We want the mean nearest-neighbour distance of Zr2InC (P6_3/mmc) to be 2.513 Å, within 0.001 Å. The question is which biaxial strain in the (0001) plane gives this. Calculations with r2SCAN in VASP 6.6.1 answer it. The runs can be done at -1, 0, +1 and +2 %. No other settings are possible.

At 0 %, the first calculation gives 2.523 Å. We have a value that is too high. It is known that stretching a crystal usually moves its atoms apart. This points to -1 % as the next setting. That run gives 2.513 Å. This meets the target of 2.513 Å within the tolerance. The search took two runs.